**Crystals of two elements: finding a match for a target band gap**

We're looking among 10 crystals of two elements for one with a band gap of 1.2 eV, to within 0.2 eV. We work through them one by one, using G0W0@r2SCAN in VASP 6.6.1. All structures had already been relaxed with r2SCAN before these calculations.

What we do know up front is the mean atomic mass of every candidate:

```
candidate	structure	mean atomic mass (u)
TiO2	Fd-3m	26.62
NaN3	C2/m	16.25
HfO2	Pca2_1	70.16
GaN	rock salt	41.87
InP	zinc blende	72.90
SnO2	Fd-3m	50.24
BeSe	zinc blende	43.99
Ga2O3	C2/m	37.49
BP	wurtzite	20.89
SnS	Cmcm	75.38
```

In crystals of two elements, the trend from earlier results is that the band gap is mostly smaller where the mean atomic mass is higher. We'll let that guide the choice. Starting with Ga2O3, the result is 4.6 eV. Too high. Next is HfO2, whose mean atomic mass is higher at 70.16 u, and it gives 6.2 eV. So HfO2 took us further from the target, even though mean atomic mass said otherwise. Mean atomic mass is only a rough guide, and the search continues. Since the result is above the target, we pick SnS with its higher mean atomic mass of 75.38 u. That gives 0.8 eV. A linear estimate from the last two runs points to a mean atomic mass of around 74.99 u. So next is InP, at 72.90 u, and the result is 1.3 eV. This crystal fits, and the search ends after four runs.